**A search among crystals that contain sulfur for a given effective electron mass**

The study searches 14 crystals that contain sulfur for one with an effective electron mass of 1.11 mₑ, within 0.02 mₑ. We compute the effective electron mass for one candidate after another, using LDA in VASP 6.6.1. Before these calculations, we relax the crystal structures with PBE.

Each candidate already has a calculated band gap, shown in the table.

```
candidate          band gap (eV)
Zn2CdSe2S (Cm)               0.7
Na2SO (P31m)                 0.8
Ge2CSO (Cc)                  1.4
ZrS2O6 (Pa-3)                3.4
Al3GaS6 (R3)                 1.7
ZnCd4S5 (Imm2)               0.9
Na5LiS6 (Amm2)               0.6
Y2SO2 (P-3m1)                2.8
Al2CS (P3m1)                 1.6
Li2TaNbS6 (R3)               0.8
Zn3CdSeS3 (Cm)               1.2
ZnPbSeS (R3m)                1.0
Zn2Cd3HgS6 (P3m1)            0.5
KIn2AgS4 (I-4)               0.7
```

Earlier work on crystals that contain sulfur shows the effective electron mass mostly rising together with the band gap, so candidates with a larger band gap are expected to have a larger effective electron mass.

Our first calculation, on Al2CS, returns 0.39 mₑ. Since the value lies below the target, we choose a larger band gap and calculate ZrS2O6 (3.4 eV), which gives 1.10 mₑ. That matches the target of 1.11 mₑ, and the search stops after two runs.